This section looks for an effective hole mass of 0.559 mₑ, to within 0.020 mₑ, among 14 crystals that contain selenium. The effective hole mass of each candidate is computed separately with PBEsol in Quantum ESPRESSO.

The minimum direct gap of each candidate, known from earlier calculations, is listed below.

| candidate | structure | minimum direct gap (eV) |
|---|---|---|
| ZnCd4Se3S2 | Imm2 | 0.682 |
| GeSe2 | P3_121 | 1.083 |
| Zn2Cd2SeS3 | R3m | 0.428 |
| Zn3PbTe2Se2 | Cm | 1.241 |
| Zn4TeSe3 | P3m1 | 0.456 |
| Cd5Te2Se2S | Imm2 | 0.398 |
| BaSe3 | P4/mbm | 1.005 |
| Zn3CdSeS3 | R3m | 1.418 |
| Cd4TeSe2S | Cm | 0.343 |
| In2CdSe4 | I-4 | 0.832 |
| ScBSe3 | R-3c | 1.433 |
| SiSe2 | C2 | 1.590 |
| ZnSe | R3m | 1.249 |
| Zn3Se2S | I-4m2 | 1.427 |

The choice is guided by earlier results for crystals that contain selenium, in which a larger minimum direct gap mostly coincides with a larger effective hole mass. The search begins with Cd5Te2Se2S. Its effective hole mass is 0.128 mₑ. This lies below the target. With its larger minimum direct gap of 1.005 eV, BaSe3 is calculated next and gives 0.553 mₑ. This crystal meets the target of 0.559 mₑ within the tolerance, and the search stops.